# Searching crystals with the cubic perovskite structure for a given effective electron mass

Let's find a crystal among 8 crystals with the cubic perovskite structure whose effective electron mass is 0.169 mₑ, within 0.020 mₑ. We run Quantum ESPRESSO 7.5 with rSCAN on one candidate at a time. The geometry of each crystal comes from an earlier relaxation with r2SCAN. Earlier calculations give us the band gap of every candidate, as listed here:

| candidate | band gap (eV) |
|---|---|
| RbCdBr3 | 1.182 |
| SrTiO3 | 2.365 |
| CaTiO3 | 2.445 |
| CsCdBr3 | 1.130 |
| CaHfO3 | 4.039 |
| BaTiO3 | 2.269 |
| KZnF3 | 4.849 |
| KTaO3 | 2.261 |

To choose the next candidate, we lean on earlier results for crystals with the cubic perovskite structure, which show that those with a larger band gap mostly have a larger effective electron mass. The first candidate is KZnF3, which gives 0.460 mₑ. Too high. CaTiO3, whose band gap is 2.445 eV, is smaller in band gap and gives 0.582 mₑ. With CaTiO3 we actually got further from the target, which the rule of thumb didn't predict. Clearly the band gap doesn't decide everything. To come down, we choose CsCdBr3, whose band gap is smaller, at 1.130 eV. Its result is 0.169 mₑ. That matches the target of 0.169 mₑ, and we can stop after three runs.